Picking a crystal by mean nearest-neighbour distance from among crystals of two elements

Our goal is to find, among 11 crystals of two elements, a crystal with a mean nearest-neighbour distance of 2.3666 Å, to within 0.0300 Å. The mean nearest-neighbour distance is calculated with CHGNet 0.3.0 in the chgnet package, one candidate at a time. For every candidate we already know the mean atomic mass, listed below.

\begin{tabular}{lrr}
\hline
candidate & structure & mean atomic mass (u) \\
\hline
Si7Ge & Amm2 & 33.65 \\
Pd2Si & P-62m & 80.31 \\
GaFe3 & P6\_3/mmc & 59.31 \\
NbGe2 & P6\_222 & 79.39 \\
CrTe & NiAs type & 89.80 \\
LiRh & WC type & 54.92 \\
ZnF2 & P6\_222 & 34.46 \\
Co2Ir & I4/mmm & 103.36 \\
SiC & NiAs type & 20.05 \\
NiGe & Pnma & 65.66 \\
NiCu & WC type & 61.12 \\
\hline
\end{tabular}

We can use a trend from earlier results: among crystals of two elements, the mean atomic mass and the mean nearest-neighbour distance mostly rise together. So when the mean nearest-neighbour distance should be larger, we pick a candidate whose mean atomic mass is higher.

Our first choice is NiCu, and we get 2.5068 Å. Too high. LiRh, whose mean atomic mass is 54.92 u, is lower in mean atomic mass and gives 2.6369 Å. With LiRh we actually got further from the target, which the rule of thumb didn't predict. Clearly the mean atomic mass doesn't decide everything. Since the result is above the target, the next candidate should have a lower mean atomic mass. We choose Si7Ge (33.65 u), which gives 2.3718 Å. The answer is Si7Ge, with 2.3718 Å, found after three runs.